The question addressed was at what biaxial strain in the (0001) plane the mean nearest-neighbour distance of LiAlO2 (R-3m) would be 1.9645 Å, with a tolerance of 0.0010 Å. It was answered by a series of PBEsol+D3(BJ) calculations in GPAW. The calculations were restricted to -0.75, 0, +0.75 and +1.5 %, and no other settings were available.

A first calculation was carried out at 0 % and gave 1.9567 Å. The current value was too low, and because stretching a crystal usually moves its atoms apart, the search turned to the side this implied. At +1.5 % the result was 1.9729 Å.

A linear estimate put the target at approximately +0.72 %. The closest setting that could be used was +0.75 %, where the result was 1.9648 Å. The value was within the tolerance, so the search concluded after three runs.